Selection of a crystal by degree of spin polarisation near the Fermi level from crystals of space group C2/m that contain platinum

Which of 10 crystals of space group C2/m that contain platinum has a degree of spin polarisation near the Fermi level of 67.12 %, within 2.00 %? We calculated the degree of spin polarisation near the Fermi level with PBEsol in VASP 6.6.1, one candidate at a time. Earlier calculations provide the mean nearest-neighbour distance for all candidates, as summarised below.

| candidate | mean nearest-neighbour distance (Å) |
|---|---|
| Co2PtIr | 2.576 |
| Fe5Pt2 | 2.529 |
| Co2NiPt | 2.483 |
| Fe4Ni3Pt | 2.487 |
| Co2NiPt3 | 2.582 |
| Ca2VPtO6 | 2.030 |
| Co4NiPt2 | 2.458 |
| Ni3Pt2 | 2.535 |
| Ni6Pt | 2.448 |
| FePt3 | 2.682 |

Earlier results for crystals of space group C2/m that contain platinum show that those with a larger mean nearest-neighbour distance mostly have a lower degree of spin polarisation near the Fermi level. This trend was used to guide the choice among the candidates.

For Fe5Pt2, the first candidate, the calculation yields 52.09 %.

Since the result is too low, Ni6Pt, whose mean nearest-neighbour distance is smaller at 2.448 Å, was calculated next, giving 75.22 %.

Fitting a straight line to the last two points, the target corresponds to a mean nearest-neighbour distance near 2.476 Å. Co2NiPt, at 2.483 Å, is the nearest candidate left and yields 67.43 %.

The result lies within the tolerance, and this crystal is therefore the one sought.